## Progress on adjusting thickness of a film with (111) faces to bring the minimum direct gap of SrF2 (fluorite) to a target value

The question for SrF2 (fluorite) is at which thickness of a film with (111) faces its minimum direct gap reaches 6.19 eV, within 0.01 eV. We answer it with rev-vdW-DF2 calculations in CP2K 2026.2. We did not relax the structures with the same method. They had been relaxed with PBE before these calculations. The calculations can be done at 6.8, 10.1, 13.5 and 16.9 Å and at no other settings.

The search begins at 13.5 Å, with a result of 6.26 eV. That is too high, and one run does not tell us which way to go, so we made a second run at 16.9 Å. It gives 6.28 eV. The last step went the wrong way, so the next run is at 10.1 Å, on the other side. It gives 6.24 eV. We are closer but not there yet, so we continued in the same direction to 6.8 Å. It gives 6.19 eV. The value is within the tolerance, and we stopped the search at this point, after four runs in total.

The table below lists all runs described above, in the order in which they were made.

| thickness (Å) | minimum direct gap (eV) |
|---|---|
| 13.5 | 6.26 |
| 16.9 | 6.28 |
| 10.1 | 6.24 |
| 6.8 | 6.19 |